Films with (11-20) faces screened by density of states near the Fermi level

Our candidates are 14 films with (11-20) faces. The goal is a density of states near the Fermi level of 0.557 states/eV per atom, within 0.020 states/eV per atom. Each calculation uses r2SCAN+rVV10 in the unnamed code and covers one crystal.

The table below lists the mean nearest-neighbour distance for every candidate, taken from earlier calculations.

| candidate | crystal structure | film | mean nearest-neighbour distance (Å) |
|---|---|---|---|
| Ta2BP(11-20) | R-3m | 8.3 Å | 2.275 |
| TaWC(11-20) | P3m1 | 7.7 Å | 2.096 |
| CoPtSi4(11-20) | R-3m | 7.8 Å | 2.325 |
| Al3NiPt(11-20) | P3m1 | 6.2 Å | 2.444 |
| Ti2CoNi2Si4(11-20) | P3m1 | 5.8 Å | 2.288 |
| LaI(11-20) | NiAs type | 9.9 Å | 3.257 |
| WSiC2(11-20) | P3m1 | 6.2 Å | 1.876 |
| ThAl2(11-20) | P6/mmm | 11.0 Å | 2.794 |
| Al3Ni2(11-20) | P-3m1 | 4.0 Å | 2.399 |
| Co2NiSi6(11-20) | P-3m1 | 5.6 Å | 2.277 |
| NbN(11-20) | WC type | 14.6 Å | 2.182 |
| MoGeO2(11-20) | R-3m | 8.4 Å | 2.045 |
| Zr2TaSiC4(11-20) | P3m1 | 8.5 Å | 2.004 |
| LiNiSO(11-20) | P3m1 | 7.5 Å | 1.937 |

Earlier results for films with (11-20) faces link the two properties: a larger mean nearest-neighbour distance mostly comes with a higher density of states near the Fermi level. This holds for films with (11-20) faces, and we use it to guide the choice.

1. First up is MoGeO2(11-20), with a density of states near the Fermi level of 0.278 states/eV per atom.
2. The result is too low. We move to a larger mean nearest-neighbour distance and take ThAl2(11-20) (2.794 Å). It gives 0.571 states/eV per atom.

So the search ends here, after two runs. This is the crystal we wanted.